To find where the minimum direct gap of Sc2AlInN4 (P-4m2) comes to 1.67 eV, within 0.01 eV, we vary the strain along [100] under uniaxial stress and calculate each setting with PBE in GPAW. Each candidate setting must come from this list: -2.25, -1.5, -0.75 and 0 %.

Starting at 0 %, we get 1.70 eV.

No setting lies past the first one, and that first run gives a value that is too high. The search therefore turns to the remaining side and tries -1.5 %, which produces 1.63 eV.

Fitting a straight line to the last two runs, we expect the target at about -0.64 %. The run at -0.75 %, the nearest setting, returns 1.67 eV.

The value falls inside the tolerance around the target, which ends the search after three runs.